The thickness of a film with (110) faces at which CdTe (zinc blende) reaches a chosen minimum direct gap

This section determines the thickness of a film with (110) faces for which CdTe (zinc blende) attains a minimum direct gap of 1.46 eV, to within 0.04 eV, using PBEsol calculations in Quantum ESPRESSO. The calculations are possible at the settings 4.6, 9.2, 13.8 and 18.4 Å and at no others.

The first calculation, at 18.4 Å, gives 1.09 eV. With the first run at an extreme setting and its value too low, all remaining choices lay on one side. Of these, 13.8 Å was taken next. Its result was 1.22 eV. The direction of the last step was right, but its size was not sufficient. At 9.2 Å, further along, the calculation gives 1.44 eV. This result lies close enough to the target, so no further runs are needed.

The table below lists all of the runs described above, in the order in which they were carried out.

| thickness (Å) | minimum direct gap (eV) |
|---|---|
| 18.4 | 1.09 |
| 13.8 | 1.22 |
| 9.2 | 1.44 |